Which of 10 crystals that contain zinc has a maximum zone-centre phonon frequency without LO shift of 371.17 cm⁻¹ within 10.00 cm⁻¹? To answer this, the maximum zone-centre phonon frequency without LO shift was calculated candidate by candidate using MACE-MPA-0 in MACE 0.3.16.

For each candidate, the bulk modulus is available from earlier calculations and is given in the following table.

```
candidate          bulk modulus (GPa)
ZnTe2O5 (Pbcn)                     61
MgZnSn2Sb4 (I-4)                   43
Mg2ZnPd (P4/mmm)                   66
MgZnAl4S8 (F-43m)                  91
Ti2ZnPt (P4mm)                    135
MgZn2HgO4 (P3m1)                  103
ZnSnSbP (Pmm2)                     55
MgZnGe2Sb4 (I-4)                   44
Mg2ZnCuO4 (Amm2)                  107
Zn3TeO2 (Imm2)                     80
```

Within crystals that contain zinc, earlier results link a higher bulk modulus to a higher maximum zone-centre phonon frequency without LO shift in most cases. The candidates were chosen on this basis. For Mg2ZnPd, the first candidate, the calculated maximum zone-centre phonon frequency without LO shift is 257.78 cm⁻¹. The value lies below the target. MgZnAl4S8, whose bulk modulus is higher at 91 GPa, was calculated next and gives 412.08 cm⁻¹. From a straight line through the previous two results, the target corresponds to a bulk modulus of about 84 GPa. Zn3TeO2, at 80 GPa, is nearest among those left. Its result is 376.31 cm⁻¹. The result matches the target of 371.17 cm⁻¹ within the tolerance, so this is the crystal sought.